At which share of Ba replaced by Sr does the density of Ba3HfTi2O9 (P-3m1) come to 6.7 g/cm³, within 0.1 g/cm³? We run SevenNet-l3i5 calculations in SevenNet to find out. At present the workflow accepts just the settings 0, 33.3, 66.7 and 100 %.

The first result is 6.1 g/cm³, at 66.7 %.

This is too low, and one run does not show which way to go, so we make a second run at 33.3 %. It gives 6.4 g/cm³.

The change goes the right way but does not reach the target yet. A run further on, at 0 %, gives 6.7 g/cm³.

This falls within the tolerance, which completes the search in three runs.